### Matching a prescribed maximum zone-centre phonon frequency without LO shift within a set of crystals that contain phosphorus

Among 11 crystals that contain phosphorus, the aim is to find one with a maximum zone-centre phonon frequency without LO shift of 669.16 cm⁻¹, within 30.00 cm⁻¹, calculating one candidate at a time with PET-OMAD-S in UPET 0.3.1.

Already known for all candidates, the mean atomic mass is collected in the table below.

| candidate | structure | mean atomic mass (u) |
|---|---|---|
| Ga6Sb2AsP3 | P3m1 | 69 |
| Mg3P2 | P-3m1 | 27 |
| In6Sb2As3P | Cm | 99 |
| Al3BAs2P2 | P3m1 | 38 |
| Al4As3P | Amm2 | 45 |
| Al2SbP | P3m1 | 52 |
| Ga3In2As2P3 | R3m | 68 |
| B3P2N | Imm2 | 18 |
| AlGa2SbP2 | I-4m2 | 58 |
| AuB3P3 | Pm | 46 |
| In4Sb2AsP | R3m | 101 |

Earlier results for crystals that contain phosphorus show that those with a higher mean atomic mass mostly have a lower maximum zone-centre phonon frequency without LO shift. This guides the choice among the candidates.

1. First, Ga3In2As2P3 is calculated, giving a maximum zone-centre phonon frequency without LO shift of 354.07 cm⁻¹.
2. The result is too low, so the next candidate should have a lower mean atomic mass: Al3BAs2P2, at 38 u, which gives 677.87 cm⁻¹.

With this result inside the tolerance, the search among crystals ends after two runs.